### The strain along [010] under uniaxial stress at which GeSn (Imm2) reaches a given transverse strain

For GeSn (Imm2), the question is which strain along [010] under uniaxial stress brings the transverse strain to -0.37 %, within 0.07 %. Runs with GFN1-xTB in tblite settle it. We are restricted to the settings -2, -1, +1 and +2 %, since these are the only ones for which calculations can be run.

A first calculation at +2 % yields -0.72 %.

The value so far is too low. Since a crystal that is stretched in one direction usually shrinks across it, the next setting lies on the side that corrects this, and it is +1 %. It gives -0.36 %.

This is close enough to the target, and no further run is needed.